The task is to find the pressure at which BAs (P4_2/mnm) has a density of 5.02 g/cm³, within 0.01 g/cm³. The runs use PBEsol in the unnamed plane-wave code. The set of possible settings is fixed. It consists of -2, -1, 0, 0.3, 0.7, 1.5, 3, 5, 7.5 and 10 GPa.

Start at 0 GPa. Result: 4.97 g/cm³. Because pressure raises the density and the current value is too low, the next setting to try is 0.7 GPa. This yields 5.00 g/cm³. A straight line through the last two runs reaches the target at about 1.17 GPa. The nearest available setting is 1.5 GPa. It gives 5.03 g/cm³. The result is close enough to the target 5.02 g/cm³. No further run is needed.